# A target minimum direct gap among crystals of three elements

Which of 14 crystals of three elements reaches a minimum direct gap of 1.540 eV, within 0.100 eV? To answer this, the minimum direct gap is computed with PBE in FLEUR for one candidate at a time. A prior relaxation with PBEsol provided the crystal structures on which these calculations are based.

For all candidates the mean atomic mass is known in advance, as the following table shows.

| candidate | structure | mean atomic mass (u) |
|---|---|---|
| KMgP | P4/nmm | 31.5 |
| Ca3PCl3 | Pm-3m | 36.8 |
| ScAlO3 | R32 | 24.0 |
| YNbO4 | Cmmm | 41.0 |
| BaMg2Sb2 | P-3m1 | 85.9 |
| Sr2TiO4 | I4/mmm | 41.0 |
| RbAlO2 | Fd-3m | 36.1 |
| CaZn2N2 | P-3m1 | 39.8 |
| CdPbSe2 | Pmn2_1 | 119.4 |
| BaLiBi | P-6m2 | 117.8 |
| LiBiS2 | R-3m | 70.0 |
| NaInCl4 | R-3m | 46.6 |
| RbAgCl2 | P4/mmm | 66.1 |
| MgSc2O4 | R3m | 25.5 |

Earlier results for crystals of three elements indicate that a higher mean atomic mass mostly goes with a smaller minimum direct gap, and the workflow uses this to choose among the candidates.

The first calculation, for BaLiBi, yields 0.398 eV.

With the last result too low, BaMg2Sb2 is chosen next for its lower mean atomic mass of 85.9 u. Its calculation gives 1.550 eV.

After two runs, BaMg2Sb2 gives 1.550 eV, close enough to 1.540 eV to end the search.